For Hf2Ti2NbC5 (R3m), the aim is a volume per atom of 11.291 Å³, within 0.020 Å³, by adjusting the biaxial strain in the (0001) plane. Each run is calculated with MACE-MPA-0 in MACE. Runs could be performed at -1.5, -0.75, 0, +0.75 and +1.5 % and at no other settings.

At +1.5 %, the first run yields 11.661 Å³. Since stretching a crystal usually gives it more volume and the present value is too high, 0 % is the natural next setting. It yields 11.419 Å³. A straight line through the last two runs reaches the target at about −0.79 %. The nearest available setting, −0.75 %, gives 11.299 Å³. This lies within the tolerance, and the search ends after three runs.